# Finding the strain along [1-100] under uniaxial stress that gives Cr2GaC (P6_3/mmc) a chosen uniaxial stress

Calculations with PBEsol in GPAW determine the strain along [1-100] under uniaxial stress that brings the uniaxial stress of Cr2GaC (P6_3/mmc) to -4.8 GPa within 0.9 GPa. Runs are possible only at -3, -1.5, +1.5 and +3 %.

Starting at +3 %, the result is 7.9 GPa.

+1.5 % comes next, because the value is too high and more stretching needs more tensile stress. It yields 4.2 GPa.

A straight line through the last two runs reaches the target at about -2.1 %. The nearest available setting, -1.5 %, gives -4.7 GPa.

That matches -4.8 GPa within tolerance, and the search stops here, after three runs.

All runs, in the order made:

| strain (%) | uniaxial stress (GPa) |
|---|---|
| 3 | 7.9 |
| 1.5 | 4.2 |
| -1.5 | -4.7 |